For SnO2 (rutile), the task is to find the biaxial strain in the (100) plane at which the band gap comes to 1.42 eV, give or take 0.04 eV. The runs were done with vdW-DF3-opt1 in Quantum ESPRESSO. The structures were not relaxed with the same method. That step had been done with HSE06 beforehand. Keep in mind that we can only run the calculations at -3, -1.5, 0, +1.5 and +3 %, so the answer has to be one of those settings.

At +1.5 %, the starting point, the result is 0.86 eV. That lies below the target, and from one run there is no way to know the right direction. So I checked -1.5 %, and it gives 1.21 eV.

A linear estimate from the last two runs suggests -3.3 %. I ran the nearest available setting, -3 %, and got 1.45 eV. This result is within the tolerance, which ends the search.